The goal is a lattice parameter b of 10.613 Å for ZrTi3O8 (C222), within 0.030 Å. We look for the share of Ti replaced by Hf that gives it. The runs use PBE in VASP. There are runs at 0, 33.3, 66.7 and 100 %. Those are the only settings we can use.

At 33.3 %, the first run gives 10.278 Å. This falls short. One run cannot show the direction, so we check 66.7 %. It gives 10.439 Å. The trend is right. We just need more of it, so we run at 100 %. That gives 10.626 Å. That result falls inside the tolerance. The search ends here, with three runs in total.